Goal: the share of Mg replaced by Cd at which the shear modulus of MgO (rock salt) reaches 41.5 GPa, within 4.0 GPa. Calculations with MACE-MPA-0 in MACE answer this. The available settings are limited to 0, 25, 50, 75 and 100 %.

Starting at 0 % gives 114.3 GPa. Since the first run, at an extreme setting, came out too high, settings on only one side are left. Next: 25 %, giving 78.4 GPa.

By a straight line through the last two points, the target lies near 51 %. At 50 %, the closest available, the result is 63.5 GPa. The last step went the right way but not far enough, so the next run is at 100 %, further on. It gives 42.1 GPa. This meets the target: 100 %, with 42.1 GPa, after four runs.

The runs described above are collected below in the order they were carried out.

| share replaced (%) | shear modulus (GPa) |
|---|---|
| 0 | 114.3 |
| 25 | 78.4 |
| 50 | 63.5 |
| 100 | 42.1 |